### Selecting from crystals that contain oxygen by band gap

Here the question is which of 16 crystals that contain oxygen reaches a band gap of 7.93 eV, within 0.20 eV. The candidates are calculated with HSE06@PBE in GPAW, one at a time. These calculations start from structures that had been relaxed with PBE, not with the method used for the values themselves.

The following table lists the candidates together with their mean atomic mass, which is already known.

```
candidate	mean atomic mass (u)
RbAlO2 (Pna2_1)	36.1
LaAl2BiO6 (P4/mmm)	49.8
Hf2GeO6 (Immm)	58.4
Na2LiAgO2 (C2/c)	32.1
Ba2SrZr3O9 (P-3m1)	52.0
Zn2Al2GaInO8 (C2/m)	35.5
SiGe3N4O2 (P1)	33.4
K2TaAsO6 (Fm-3m)	43.0
Rh2O3 (R-3c)	50.8
SrAs2H4O8 (P-1)	24.6
HfAl2SnO6 (P4/mmm)	44.7
SnPbO2 (R3m)	89.5
Y2Hf2O7 (Fd-3m)	58.8
SiCO4 (C222_1)	17.3
AlI3O9 (P6_3)	42.4
SiP2O7 (P6_3/m)	20.2
```

In earlier results for crystals that contain oxygen, the mean atomic mass and the band gap have mostly moved in opposite directions, so that a higher mean atomic mass usually means a smaller band gap. We follow this pattern when choosing the next candidate.

The search starts with Ba2SrZr3O9, which gives 5.03 eV.

That is too low, so the next candidate should have a lower mean atomic mass: SrAs2H4O8, at 24.6 u. It gives 5.67 eV.

Below the target: a lower mean atomic mass is needed, and SiCO4, at 17.3 u, gives 8.40 eV.

A linear estimate from the two most recent results suggests a mean atomic mass of roughly 18.6 u. The closest candidate left is SiP2O7, at 20.2 u, which yields 7.88 eV.

This matches the target within the tolerance, so this crystal is the one we were looking for.